## Searching crystals that contain copper for a crystal with a given density

This report follows a search among 13 crystals that contain copper. The target is a density of 10.70 g/cm³ within 0.30 g/cm³, and we calculate each candidate with PBEsol in the unnamed code.

We already know the mean atomic mass of all candidates, as the following table shows.

| candidate | structure | mean atomic mass (u) |
|---|---|---|
| Cu3Rh | Cmmm | 73.4 |
| CuAu3 | Cu3Au type | 163.6 |
| CuIrMo2 | P4mm | 111.9 |
| CuHgPb2O4 | P4/mmm | 92.8 |
| Cu2AuPdSn2 | P4/nmm | 111.3 |
| Cu5Sn | R32 | 72.7 |
| Ti2CoCu | P4/mmm | 54.6 |
| TiCo2Cu | P3m1 | 57.3 |
| LiCuAg2Se2 | P-6m2 | 74.0 |
| CuAg2Rh | P4/mmm | 95.5 |
| Sc2Hf2Cu3Ag | I4mm | 93.2 |
| Na4CuPdF8 | P-1 | 29.6 |
| Ti2AlCu | P4/mmm | 46.6 |

Earlier results for crystals that contain copper show that those with a higher mean atomic mass mostly have a higher density, and this guides the choice.

For Cu3Rh, the first candidate, we get 10.14 g/cm³. The result is too low, so we move to a crystal with a higher mean atomic mass: CuHgPb2O4, with 92.8 u. It gives 9.48 g/cm³. CuHgPb2O4 does not follow the rule of thumb: its result moves away from the target. Other factors besides mean atomic mass play a part, and we keep searching. We are below the target and move to a higher mean atomic mass: CuIrMo2, at 111.9 u, yields 13.13 g/cm³. By linear estimate from the last two results, the target lies near a mean atomic mass of 99.2 u. The closest remaining candidate, CuAg2Rh at 95.5 u, gives 10.92 g/cm³. This crystal is the one the search looks for, so it ends here.